The question now is which of 10 crystals of four elements has a band gap of 2.3 eV, to within 0.1 eV. I calculate the band gap with M06 in VASP 6.6.1, one candidate at a time. For the structures I relied on a prior relaxation with r2SCAN, a separate method from the one behind these numbers.

Each candidate comes with a known mean atomic mass, given in this table.

```
candidate   structure  mean atomic mass (u)
Na2Mg2SbP        P4mm                 41.22
Al2GaBiAs2      I-4m2                 80.42
K2Mg2SbP         P4mm                 46.59
InCuSeS           P-4                 72.35
Rb2Mg2SbP        P4mm                 62.05
CdHg2SeS2      Cmc2_1                109.45
Cs2Mg2SbP        P4mm                 77.86
CuBSeS            P-4                 46.35
Al2GaAs2P       I-4m2                 50.75
Mg2CdSeS2      Cmc2_1                 50.69
```

Earlier results tell me that, for crystals of four elements, the band gap mostly goes down when the mean atomic mass goes up. This guides which candidate I try next.

Starting with Al2GaBiAs2, I get 1.4 eV. Since the value lies below the target, I choose a crystal with a lower mean atomic mass. This is Al2GaAs2P (50.75 u), which gives 2.8 eV. Drawing a straight line through the two latest points, I expect the target at a mean atomic mass of about 61.35 u. I take Rb2Mg2SbP, at 62.05 u, the nearest one left, and obtain 2.3 eV. That meets the target 2.3 eV within the tolerance, so the search ends with this crystal.